# Adjusting share of Ag replaced by In to reach a set lattice parameter a for Ag2O3 (Fdd2)

HSE06 calculations in the unnamed code are used to find at which share of Ag replaced by In the lattice parameter a of Ag2O3 (Fdd2) equals 11.02 Å, within 0.03 Å. Calculations can be carried out only at the following settings: 0, 8.33, 12.5 and 25 %.

At 8.33 %, the first run gives 10.49 Å. The result lies below the target, but one run cannot tell which way to move. At 0 %, the second run gives 10.43 Å. Since the last step went the wrong way, the next run is made at 25 % instead, giving 11.02 Å. The search is complete, since this value is within the tolerance.